This section looks for the share of Te replaced by Se that gives CdTe (zinc blende) a density of 5.549 g/cm³, allowing a tolerance of 0.009 g/cm³. The calculations were carried out with PBE+D3(BJ) in CP2K. Only a fixed set of settings was available for the calculations, namely 0, 25, 50, 75 and 100 %, so the answer has to be one of these.

The first run, at 50 %, gives 5.602 g/cm³. The result is too high, and a second point is needed to know which way to go. At 100 % the value is 5.481 g/cm³. The last two runs, joined by a straight line, point to about 72 %. At 75 %, the closest setting to that, the value is 5.549 g/cm³. This is close enough to 5.549 g/cm³ to meet the tolerance, and so the search ended.